### Among crystals that contain indium, one with the right transverse speed of sound

The search covers 12 crystals that contain indium, looking for one with a transverse speed of sound of 1.758 km/s, within 0.050 km/s. Each candidate is calculated separately with PET-OMAD-S in UPET.

The following table lists the mean nearest-neighbour distance of the candidates, known from earlier calculations.

```
candidate     structure  mean nearest-neighbour distance (Å)
AlIn2P3           I-4m2                                 2.46
LuYIn6           P4/mmm                                 3.20
Sc6InSnC2         Fm-3m                                 2.43
AlGa2InSb3As         Cm                                 2.59
In3AgSbAsSe2         Pm                                 2.64
GaIn4BP6             Cm                                 2.33
InCdAsS             R3m                                 2.56
Al2In2Sb3As          Pm                                 2.63
AlIn4Sb5           Imm2                                 2.76
In2Cu3RhO6         C2/m                                 1.90
InTlS2             R-3m                                 2.77
In6Sb3AsP2         Pmm2                                 2.67
```

The search is guided by earlier results for crystals that contain indium, in which a larger mean nearest-neighbour distance usually came with a lower transverse speed of sound.

For AlIn4Sb5, the first candidate, the result is 1.963 km/s. The result lies above the target. We move to a crystal with a larger mean nearest-neighbour distance, InTlS2 (2.77 Å), and get 1.894 km/s. The result is too high. Aiming lower, we pick a candidate with a larger mean nearest-neighbour distance, namely LuYIn6 with 3.20 Å, and obtain 1.726 km/s. This is the crystal the search was looking for, found after three runs.